The biaxial strain in the (11-20) plane at which the minimum direct gap of B2SbAs (R3m) reaches 1.249 eV, within 0.030 eV, was determined by calculations with PBE in Quantum ESPRESSO 7.5. The crystal structures had been relaxed with PBEsol before these calculations were made. The answer has to be looked for among 0, +1.5, +3 and +4.5 %, since runs are possible at these settings only.

The search was started at 0 %, where 1.431 eV was obtained. Since the first run already used an extreme setting and its value came out too high, the search could only continue in one direction. The next run was made at +3 %, which gave 1.052 eV.

A linear estimate from the last two runs puts the target at about +1.4 %, so the nearest setting available, +1.5 %, was used next. It gave 1.262 eV. The search was finished after three runs: at +1.5 %, 1.262 eV was obtained, which meets the target of 1.249 eV.

For reference, the runs are collected in the table below, in order of execution.

| strain (%) | minimum direct gap (eV) |
|---|---|
| 0 | 1.431 |
| 3 | 1.052 |
| 1.5 | 1.262 |